At which pressure does the mean nearest-neighbour distance of TiNiGe (Pnma) reach 2.433 Å, within 0.002 Å? We answer this with calculations using PBE in CP2K. Runs are available at 0, 3, 6 and 9 GPa and at no other settings.

Our starting point is 3 GPa, which gives 2.446 Å. It helps to recall that pressure usually brings the atoms closer together. With the value too high, this points us toward 9 GPa, which gives 2.420 Å.

A straight line through the last two runs reaches the target at about 6.0 GPa. The nearest available setting is 6 GPa, which gives 2.433 Å. This is within the tolerance of the target, so the search ends here after three runs.